A target mean nearest-neighbour distance among crystals of space group P4/mmm

This search runs through 12 crystals of space group P4/mmm, one calculation at a time, until one has a mean nearest-neighbour distance of 2.603 Å, within 0.020 Å. All calculations use SevenNet-0 in SevenNet.

The following table shows the mean atomic mass of each candidate, a property available before the search begins.

```
candidate	mean atomic mass (u)
Mg2HfTiO6	37.10
Al2PdPt	88.87
ScAlN2	24.99
SrCaTi2O6	31.94
BaNaTa2O6	61.82
CaCuSe2	65.39
SrTi2SnO6	39.81
Nd2NiSnO6	56.19
BaTi3O6	37.69
CsNdTi2O6	46.89
SrPbO2	81.70
VMo7	90.32
```

Previous results for crystals of space group P4/mmm point to a pattern. Those with a higher mean atomic mass tend to have a larger mean nearest-neighbour distance, and this pattern steers the search. Starting with Al2PdPt, we find a mean nearest-neighbour distance of 2.666 Å. This is too high, so the next candidate should have a lower mean atomic mass: SrPbO2, with 81.70 u. It gives 2.613 Å. With this, the target of 2.603 Å is met within the tolerance, and the search among the crystals is over.